For YN (rock salt), I searched for the biaxial strain in the (110) plane that gives a volume per atom of 14.69 Å³ within 0.03 Å³, using PBEsol in Quantum ESPRESSO 7.5. There are no runs outside -1.6, -0.8, 0, +0.8 and +1.6 %, so intermediate settings cannot be checked.

At -0.8 % the result is 14.15 Å³. The value so far is too low. Since stretching a crystal usually gives it more volume, the next setting to try is +0.8 %, which gives 14.49 Å³. A straight-line estimate through the last two runs gives about +1.74 %. Running the nearest setting, +1.6 %, yields 14.67 Å³. The target was 14.69 Å³, and this result is within the tolerance, which ends the search.